# Picking out a crystal with the right minimum direct gap from crystals of four elements

Here we search among 12 crystals of four elements for a minimum direct gap of 3.74 eV. A result within 0.10 eV counts as a match. We calculate the candidates one after another with PBEsol in Quantum ESPRESSO 7.5.

For each candidate, the volume per atom is already known from earlier calculations. The table that follows lists them.

| candidate | structure | volume per atom (Å³) |
|---|---|---|
| HfZn2SiO6 | R3 | 10.13 |
| Al2GaInO6 | P-6m2 | 10.86 |
| Al4SbAs2P | Pm | 23.64 |
| TaCu3Se2S2 | Cmm2 | 20.81 |
| HfTiCd2O6 | R3 | 11.90 |
| LiZrAlPd | F-43m | 15.60 |
| Rb2MgC2O6 | R-3m | 13.01 |
| K2NaGaAs2 | Ibam | 27.00 |
| Si3Ge5SnPb | P1 | 24.23 |
| Y2AlGaN4 | Cm | 14.35 |
| SrCa2SbN | P4/mmm | 23.84 |
| Li2NbSbO6 | P4/mmm | 11.99 |

Let us use what is already known about crystals of four elements. For these crystals, earlier results show that a larger volume per atom mostly comes with a smaller minimum direct gap, and this helps us decide which candidate to try.

Our first choice is SrCa2SbN, and the calculation gives 0.16 eV. Too low, so next comes HfZn2SiO6 with a smaller volume per atom of 10.13 Å³, giving 3.67 eV. This matches the target of 3.74 eV, so this crystal is the one we were looking for. The search took two runs.